### Target minimum direct gap of GePbB2O6 (R-3): scan in biaxial strain in the (0001) plane

Calculations with CP2K at the PBEsol level are used to find the biaxial strain in the (0001) plane at which GePbB2O6 (R-3) has a minimum direct gap of 4.14 eV ± 0.01 eV. Crystal structures were relaxed with PBE before these calculations. The permitted settings are -1.5, -1, -0.5 and 0 %. No other values can be requested.

The search starts at 0 %, which gives 4.00 eV. Result of the first run, at an extreme setting: too low. Settings on one side are therefore excluded, and -0.5 % is run next. It gives 4.07 eV. The last two runs, joined by a straight line, give an estimate of -1.00 %. At -1 %, the nearest setting available, the result is 4.15 eV. This is within the tolerance, and the search ends.